**Strain along [001] under uniaxial stress needed for a given density of BaLaGaO4 (I4mm)**

The question is at which strain along [001] under uniaxial stress the density of BaLaGaO4 (I4mm) reaches 6.89 g/cm³, within 0.01 g/cm³. Calculations with MACE-MPA-0+D3(BJ) in MACE 0.3.16 answer it. Runs are available only at -3, -1.5, 0, +1.5 and +3 %.

Run one is at 0 % and gives 6.83 g/cm³.

So far the result is too low. Because stretching a crystal usually lowers its density, the search moved to -3 %. That run gave 6.89 g/cm³. This is within the tolerance of the target, so the search stops.